### Looking through crystals that contain gold for the right formation energy

Which of these 13 crystals that contain gold has a formation energy of -0.8556 eV/atom, within 0.0400 eV/atom? We calculate the formation energy one candidate at a time with r2SCAN-L in VASP.

The table below collects the volume per atom of each candidate, taken from earlier calculations.

```
candidate	structure	volume per atom (Å³)
AlAu2BSe4	I-4	21.9
AuRh3	Cmmm	15.0
AuBi	NiAs type	26.2
GaAuPd2Sn	P3m1	18.9
CaAuSb	P6_3mc	25.2
AuSi	NiAs type	18.4
ZrGaAu	half-Heusler	20.7
TiGaAu	half-Heusler	18.7
MgScAu2	Heusler	18.6
MnCoAuGe	F-43m	15.1
AuPd3	Cmmm	16.0
AgAuPd2Sn	P3m1	19.4
HfGaAu	half-Heusler	20.2
```

In earlier results for crystals that contain gold, those with a larger volume per atom have tended to show a lower formation energy, and we use that to choose the next candidate.

We began with AuRh3, whose formation energy comes out at 0.1813 eV/atom. That is too high, so we moved to a crystal with a larger volume per atom: CaAuSb, at 25.2 Å³. It gives -0.8435 eV/atom. This crystal meets the target of -0.8556 eV/atom, which completes the search.